Which of 12 crystals of space group Cm has a formation energy of -0.45 eV/atom, within 0.07 eV/atom? The formation energy is calculated with PBE+D3(BJ) in VASP, one candidate at a time.

Earlier calculations already give the volume per atom of every candidate. Listed below.

\begin{tabular}{lr}
\hline
candidate & volume per atom (Å³) \\
\hline
VAlAs2I2 & 26.0 \\
As4SeS5 & 20.9 \\
Li3AuH4O4 & 8.9 \\
GaInSeS & 23.2 \\
NbW2S6 & 17.6 \\
NbWSe4 & 20.2 \\
NbWO4 & 11.9 \\
CdSnS2 & 22.0 \\
NbBr2Cl2 & 26.7 \\
Sb6Te6Se2S & 29.3 \\
NbWS4 & 17.8 \\
MgSnO2 & 17.0 \\
\hline
\end{tabular}

Within crystals of space group Cm, earlier results suggest that a larger volume per atom mostly means a higher formation energy. Candidates picked with that in mind.

The first crystal calculated is NbW2S6, giving -1.02 eV/atom.

That is below the target. Moved to a larger volume per atom with GaInSeS, at 23.2 Å³. Result: -0.57 eV/atom.

Linear estimate from the last two results: target near a volume per atom of 24.7 Å³. Closest remaining candidate is VAlAs2I2 (26.0 Å³). Result: -0.27 eV/atom.

Nothing found after three runs. The results and the guiding rule place the wanted volume per atom between 23.2 Å³ and 26.0 Å³. No candidate left untried lies there. Nearest was GaInSeS, with -0.57 eV/atom.